Finding the biaxial strain in the (001) plane at which Fe5Ni3 (C222) reaches a target density

At what biaxial strain in the (001) plane is the density of Fe5Ni3 (C222) 8.328 g/cm³, to within 0.020 g/cm³? We find out with SevenNet-0 calculations in SevenNet. Runs are possible only at -1, 0, +1 and +2 %.

The first try uses -1 % and yields 8.422 g/cm³. Because stretching a crystal usually lowers its density, a value that is too high calls for a step toward 0 %. That run yields 8.315 g/cm³. With this result inside the tolerance, the search ends. It takes two runs in all. Between the runs, an interpolation puts exactly 8.328 g/cm³ at about -0.12 %.